We looked for the strain along [0001] under uniaxial stress at which Si2Ge5Sn (P3m1) has a volume per atom of 23.25 Å³, to within 0.01 Å³, using PBEsol in VASP. The possible settings were -1.5, -1, -0.5 and 0 %, and runs were restricted to these.

The first run, at 0 %, gave 23.34 Å³. Because stretching a crystal usually gives it more volume and the last result was too high, the next setting followed directly: -0.5 %. Its run gave 23.25 Å³. It lay within the tolerance, and the search stopped there.